The task is to find, among 8 crystals of three elements, a crystal with a formation energy of -0.317 eV/atom to within 0.060 eV/atom. Each candidate is calculated in turn with PBE in Quantum ESPRESSO.

Each candidate's mean atomic mass, already known, appears in the table below.

| candidate | mean atomic mass (u) |
|---|---|
| Ti2IN (P-6m2) | 59.16 |
| Ta2SiGe (Immm) | 115.65 |
| Zr2FeCo3 (R-3m) | 69.18 |
| NaCuO (half-Heusler) | 34.18 |
| MgSnO3 (I4/mcm) | 38.20 |
| NiPdGe (P3m1) | 79.25 |
| CoCuAu (P3m1) | 106.48 |
| Sc2Ti2O7 (Fd-3m) | 27.06 |

Previous results for crystals of three elements suggest that their formation energy mostly rises with the mean atomic mass, being higher where the mean atomic mass is higher. This relation guided which candidates were tried.

1. The first candidate is NaCuO, whose formation energy comes out as -0.434 eV/atom.
2. To raise the result, we choose a crystal with a higher mean atomic mass, MgSnO3 at 38.20 u, which gives -1.668 eV/atom.
3. With MgSnO3, the result moves away from the target despite the rule of thumb, so the mean atomic mass is not the only factor. The search goes on. Since the result lies below the target, we turn to a crystal with a higher mean atomic mass, namely NiPdGe (79.25 u), which yields -0.293 eV/atom.

Its value matches the target of -0.317 eV/atom within the tolerance, so this crystal is the one the search was looking for.